Among 11 crystals of three elements, a crystal with a Debye temperature of 339.18 K, within 7.00 K, was sought. Candidates were calculated one after another with PET-OMAD-S in UPET 0.3.1. For all candidates, the mean atomic mass had been known in advance:

```
candidate  structure  mean atomic mass (u)
Al4As3N        P-43m                 43.34
Ti5Pt3Si8         Pm                 65.58
InAlN2          P3m1                 42.45
GePb3Se4       Pm-3m                126.26
SrLiP       P6_3/mmc                 41.84
Sr4SeS3        Pm-3m                 65.70
Y3PbS4         Pm-3m                 75.27
W2S5O         I4/mmm                 68.00
Ti2Nb3Si3   P6_3/mcm                 57.34
Zn4Te3S        P-43m                 84.55
TaPdSi          Pnma                105.15
```

For crystals of three elements, earlier results showed that the Debye temperature was mostly lower where the mean atomic mass was higher. The search made use of this.

The search started with Y3PbS4, for which the result was 270.03 K. A result that low called for a lower mean atomic mass. The next candidate, Ti2Nb3Si3, with a mean atomic mass of 57.34 u, gave 408.02 K. A linear estimate from the last two results placed the target near a mean atomic mass of 66.28 u. The closest remaining candidate was Sr4SeS3, at 65.70 u, which gave 304.31 K. From the last two results, a straight line gave a mean atomic mass of roughly 62.89 u for the target. Ti5Pt3Si8, with 65.58 u, was nearest among those left and gave 340.45 K. With this result, the crystal that had been sought was found after four runs.